Selecting among films that contain molybdenum a crystal with a prescribed maximum atomic spin moment

Among 10 films that contain molybdenum, one is sought whose maximum atomic spin moment equals 1.98 μB within 0.10 μB. The candidates are calculated one after the other with r2SCAN in the unnamed code. The geometries used here come from a relaxation carried out beforehand with PBEsol. The density of states near the Fermi level of each candidate is known from earlier calculations and is listed below.

| candidate | crystal structure | film | DOS within 0.2 eV of the Fermi level (states/eV per atom) |
|---|---|---|---|
| MgMnMo2N4(11-20) | P-3m1 | 5.7 Å | 0.389 |
| FeMoSi2(001) | P2_1 | 4.7 Å | 0.769 |
| TaWMo3C5(010) | – | 14 Å, Ta at the surface | 0.215 |
| Co2NiMo2(110) | I4/mmm | 7.4 Å | 0.928 |
| GaMo4Se8(001) | F-43m | 15.2 Å | 0.259 |
| Mn2CrMoAs4(010) | – | 12 Å, Mo at the surface | 0.597 |
| Fe2MoB4(001) | – | 12 Å, Fe at the surface | 0.355 |
| VWMo3C5(010) | – | 14 Å, V at the surface | 0.226 |
| CrW2MoN4(010) | Cm | 7.1 Å | 0.403 |
| FeOsMoB4(001) | – | 12 Å, Os at the surface | 0.370 |

Since earlier results for films that contain molybdenum show that a higher density of states near the Fermi level mostly accompanies a larger maximum atomic spin moment, this relation serves as a guide in choosing among the candidates.

The first crystal calculated is GaMo4Se8(001), with a result of 0.20 μB. As the value falls short of the target, the next candidate should have a higher density of states near the Fermi level. This is FeMoSi2(001), at 0.769 states/eV per atom, which gives 2.27 μB. The result lies above the target. The next choice is therefore Mn2CrMoAs4(010), whose density of states near the Fermi level of 0.597 states/eV per atom is lower. Its result is 2.68 μB. The rule of thumb fails for Mn2CrMoAs4(010), whose result moved away from the target. The density of states near the Fermi level is thus not decisive on its own, and further candidates are calculated. Since the value is too high, a candidate with a lower density of states near the Fermi level is chosen, namely CrW2MoN4(010) (0.403 states/eV per atom). The calculation gives 1.91 μB. The search is thus complete: this crystal meets the requirement within the tolerance.